This search asks which of 10 crystals of space group Cmcm has a density of 4.657 g/cm³ to within 0.300 g/cm³. Candidates are calculated one by one with PBEsol, using VASP. For guidance, the table below gives the known mean atomic mass of each candidate.

| candidate | mean atomic mass (u) |
|---|---|
| SiO2 | 20.03 |
| Bi | 208.98 |
| Cu | 63.55 |
| PbS | 119.63 |
| ZrSi2 | 49.13 |
| GaAs | 72.32 |
| ZnS | 48.72 |
| Au | 196.97 |
| TiSi2 | 34.68 |
| HfSi2 | 78.22 |

For crystals of space group Cmcm, earlier results suggest that the mean atomic mass and the density tend to rise together. That helps in choosing which candidate to try.

The first candidate is HfSi2, and its density comes out as 8.169 g/cm³.

Too high, so we pick a lower mean atomic mass. For TiSi2, with 34.68 u, we get 4.140 g/cm³.

Linear estimation from the last two results points to a mean atomic mass of about 40.27 u. Next is ZnS, closest at 48.72 u, giving 4.331 g/cm³.

A straight line through the last two points reaches the target at a mean atomic mass near 72.68 u. The best match left is GaAs, with a mean atomic mass of 72.32 u, which gives 6.099 g/cm³.

A straight line through the last two results puts the target at a mean atomic mass of about 53.07 u. Of the crystals left, ZrSi2 comes nearest, at 49.13 u, and gives 4.996 g/cm³.

The search ends here without a match. Going by the results so far and the rule that guided the search, the crystal we want should have a mean atomic mass between 48.72 u and 49.13 u, but none of the candidates we have not yet tried falls in that range. The closest result was that of ZnS, at 4.331 g/cm³.